Objective: identify which of 11 films that contain oxygen has an electron affinity of 4.381 eV, within 0.100 eV. The electron affinity is calculated for one candidate at a time with PBE in the unnamed plane-wave code.

Earlier calculations give the following values of mean nearest-neighbour distance for the candidates.

| candidate | crystal structure | film | mean nearest-neighbour distance (Å) |
|---|---|---|---|
| GaInO3(001) | C2/m | 17.9 Å | 1.918 |
| LiLaTiO4(100) | P4/nmm | 7.5 Å | 2.002 |
| ZnCd3O4(010) | C2/m | 6.6 Å | 2.105 |
| In2MoO6(001) | P4_2/mnm | 4.8 Å | 1.978 |
| ZrSO(100) | P4/nmm | 3.6 Å | 2.263 |
| SiO2(001) | P4_2/mnm | 8.1 Å | 1.703 |
| CdSO4(100) | Pmn2_1 | 13.1 Å | 1.621 |
| Sr2NiMoO6(100) | I4/m | 5.6 Å | 1.956 |
| SiGeO4(100) | Cmmm | 9.2 Å | 1.784 |
| NaLaO2(110) | – | 8 Å, La at the surface | 2.298 |
| AgReO4(001) | I4_1/a | 11.6 Å | 1.875 |

The choice is guided by earlier results for films that contain oxygen: in these, the electron affinity is mostly smaller where the mean nearest-neighbour distance is larger.

For CdSO4(100), the first crystal calculated, the electron affinity comes out as 4.814 eV.

The value is too high. SiO2(001), with its larger mean nearest-neighbour distance of 1.703 Å, is calculated next and yields 4.375 eV.

The result agrees with the target of 4.381 eV within the tolerance. This crystal is therefore the one sought, found after two runs.